Using PBEsol in GPAW 26.7.0, we vary the pressure for KCoF3 (P4/mmm) until its lattice parameter c comes to 4.05 Å, within 0.01 Å. Runs are possible only at the following settings: 0, 1.5, 3, 4.5 and 6 GPa.

Our first run is at 0 GPa. It yields 4.07 Å. So far the result is too high, and pressure usually shortens the lattice parameters. That points to 3 GPa as the next setting. It gives 4.02 Å. A straight line through the last two runs reaches the target at about 1.2 GPa. The nearest available setting is 1.5 GPa, which gives 4.04 Å. This result is close enough to 4.05 Å, so we stop here.